This search looked for the biaxial strain in the (001) plane that gave Li2Al3AgO6 (C2/m) a density of 4.381 g/cm³, within 0.006 g/cm³. The density was calculated with MACE-MPA-0, using MACE. Calculations could be done only for the settings -2.4, -1.6, -0.8 and 0 %, and no values between or beyond these were available.

The search began at 0 %, with a result of 4.341 g/cm³. At this point the value was too low. From physics, stretching a crystal usually lowers its density. Following this, -0.8 % was run next and gave 4.382 g/cm³. As this was close enough to 4.381 g/cm³, the search was finished. From an interpolation between the runs, exactly 4.381 g/cm³ would be reached at about -0.780 %.